## Matching a specified mean nearest-neighbour distance among crystals with the half-Heusler structure

Using UPET and PET-OMat-S, the mean nearest-neighbour distance is calculated for candidates from a set of 13 crystals with the half-Heusler structure, one at a time, until a value within 0.020 Å of 2.863 Å is found.

Each candidate is listed with its mean atomic mass, which does not need to be calculated.

| candidate | mean atomic mass (u) |
|---|---|
| ZrNF | 41.41 |
| PbClF | 87.22 |
| ScZnSb | 77.37 |
| CePdBi | 151.84 |
| MgAgSb | 84.64 |
| YPtSn | 134.23 |
| ErNiBi | 144.98 |
| ZrNiSn | 89.54 |
| YPdBi | 134.77 |
| CdAuSb | 143.71 |
| SrHF | 35.88 |
| LiCdAs | 64.76 |
| MgNiBi | 97.33 |

The choice is guided by earlier results for crystals with the half-Heusler structure: in these, the mean nearest-neighbour distance is mostly larger where the mean atomic mass is higher. The first candidate is ScZnSb. Its mean nearest-neighbour distance is 2.813 Å. Since the value falls short of the target, the search moves to a higher mean atomic mass. PbClF, at 87.22 u, gives 2.862 Å. This crystal is the one sought, and the search ends.